We want the biaxial strain in the plane normal to [111] that brings the pressure of HgS (zinc blende) to 1.4 GPa. A deviation of up to 0.1 GPa is accepted. The runs use PBE, in the unnamed code. Only a fixed set of settings is allowed: -2.5, -1.25, -0.42, +0.42, +0.83, +1.25, +1.67, +2.08 and +2.5 %.

To begin, we take +0.42 %. This yields −0.2 GPa. The current value is too low. It is known that stretching a crystal lowers the pressure in it. This points towards −2.5 %, which gives 1.4 GPa. The result of 1.4 GPa at −2.5 % is within tolerance. That took two runs in all.